**Setting the biaxial strain in the (110) plane to hit a target volume per atom for NbAlPb2O6 (P4/mmm)**

The question was which biaxial strain in the (110) plane brings the volume per atom of NbAlPb2O6 (P4/mmm) to 12.1 Å³, give or take 0.1 Å³. I answered it with PBEsol runs in VASP 6.6.1. We can only run it at 0, +1.2, +2.4 and +3.6 %.

I started at +1.2 %. That gave 12.3 Å³. The value so far is too high. We know that stretching a crystal usually gives it more volume. So I tried 0 % next. It gives 12.1 Å³. So 0 % does it, with 12.1 Å³. In total I needed two runs.